Search for the biaxial strain in the (0001) plane that gives GaAlN2 (P3m1) a target minimum direct gap

Sought: the biaxial strain in the (0001) plane at which the minimum direct gap of GaAlN2 (P3m1) reaches 2.784 eV, within 0.004 eV. This is answered by calculations with PBE in VASP 6.6.1. Runs can be performed at the following settings only: -2.4, -1.6, -0.8 and 0 %.

At -0.8 %, the first result is 2.736 eV.
The value is too low, and the direction to go is not yet clear. A second run at 0 % gives 2.696 eV.
A straight line through the last two runs reaches the target at about -1.76 %. The nearest available setting, -1.6 %, gives 2.766 eV.
Not far enough yet. Continuing in the same direction, the run at -2.4 % gives 2.783 eV.
The target is reached within the tolerance, and the search is stopped.